Finding the biaxial strain in the (001) plane that gives In2AsP (P-4m2) a desired minimum direct gap

At which biaxial strain in the (001) plane does the minimum direct gap of In2AsP (P-4m2) come to 0.415 eV, within 0.010 eV? We settle this by calculations with r2SCAN in the unnamed plane-wave code. Calculations are available only at the following settings: -2.4, -1.2, 0, +1.2 and +2.4 %.

A first calculation at 0 % yields 0.524 eV. The value is above the target, but a single run does not show the direction, so we try -1.2 % next and obtain 0.541 eV. Since that step took us further from the target, we turn round and try +1.2 %. It yields 0.408 eV. That is close enough to the target of 0.415 eV, and the search stops.